Which of 9 crystals that contain tin reaches a minimum direct gap of 0.7 eV, within 0.1 eV? To answer this, the minimum direct gap is calculated with EV93 in VASP 6.6.1, one candidate after another. Structural relaxation had been performed earlier with r2SCAN, and the resulting crystal structures were used as they were.

Already known for each candidate is the mean atomic mass, which the following table lists.

| candidate | mean atomic mass (u) |
|---|---|
| Zr2Sn2SeS7 (Cm) | 60.27 |
| HfSn3O8 (Cmmm) | 55.22 |
| MgCdSnS3 (P3m1) | 58.60 |
| MgGeSnS3 (P3m1) | 51.97 |
| SiSn3O8 (Cmmm) | 42.68 |
| SiGeSn2O8 (I-4m2) | 38.84 |
| ZnSnO3 (R3c) | 46.42 |
| GeSn3O8 (Cmmm) | 46.40 |
| MgSnPbS3 (P3m1) | 74.40 |

Previous results for crystals that contain tin suggest an opposing trend: where the mean atomic mass is higher, the minimum direct gap is mostly smaller, and the search draws on this.

The search begins with SiSn3O8, whose minimum direct gap comes out as 1.8 eV. Since this is too high, a crystal with a higher mean atomic mass is taken next: Zr2Sn2SeS7, with a mean atomic mass of 60.27 u, which gives 0.7 eV. This crystal is therefore the one that was sought, and the search ends here.